A search is made among 15 crystals that contain calcium for a formation energy of −0.874 eV/atom, within 0.100 eV/atom. One candidate at a time is calculated, with r2SCAN in VASP.

Known mean nearest-neighbour distance of the candidates, from previous calculations:

```
candidate                  mean nearest-neighbour distance (Å)
Ba3Ca (P6_3/mmc)                                        4.3333
Ca3ZnO4 (P-43m)                                         2.1123
CaSiAs2 (I-42d)                                         2.4958
Ca4Sb2O (I4/mmm)                                        2.6881
Cs4CaPb3Br12 (Im-3m)                                    3.1656
CaZrO3 (P4mm)                                           2.0991
CaMg3F8 (Pm-3m)                                         2.1731
CaIn2 (cubic Laves)                                     3.2349
NaCa4AsO3 (P-6m2)                                       2.3610
CaZrO3 (cubic perovskite)                               2.2277
SrCaCd4Sb4 (C2/m)                                       2.9655
CaF2 (fluorite)                                         2.3605
Ca3AsCl3 (Pm-3m)                                        2.8749
Ca2TaAlO6 (P4/mmm)                                      2.0368
Ca2TiSnO6 (Fm-3m)                                       2.1091
```

Earlier results for crystals that contain calcium show that those with a larger mean nearest-neighbour distance mostly have a higher formation energy. This was used to guide the choice.

A first calculation, for CaSiAs2, gives −0.698 eV/atom.

To bring the result down, CaF2 is calculated next, with a smaller mean nearest-neighbour distance of 2.3605 Å. It gives −4.261 eV/atom.

The result is too low, so a crystal with a larger mean nearest-neighbour distance is taken next: NaCa4AsO3, with 2.3610 Å. It gives −2.067 eV/atom.

The search ends without a match. From the results so far and the rule of the search, the wanted crystal should have a mean nearest-neighbour distance between 2.3610 Å and 2.4958 Å, but none of the untried candidates falls in that range. The closest result was that of CaSiAs2, at −0.698 eV/atom.